We want to find the thickness of a film with (010) faces at which Ti3AlCu2 (Pmmn) has a density of states near the Fermi level of 0.717 states/eV per atom, to within 0.010 states/eV per atom. The calculations are done with r2SCAN in VASP. We took the crystal structures from an earlier relaxation with LDA. No settings other than 4.2, 8.3, 12.5 and 16.7 Å can be used for a run.

At 4.2 Å, the first calculation gives 0.977 states/eV per atom. The first run used a setting at one end of the available range, and its result came out too high. Only settings on one side are left to try, so the next run uses 8.3 Å. It gives 0.896 states/eV per atom. The last step went the right way but not far enough. We go further, to 12.5 Å, and obtain 0.716 states/eV per atom. The result is within the tolerance, which completes the search. In total we made three runs.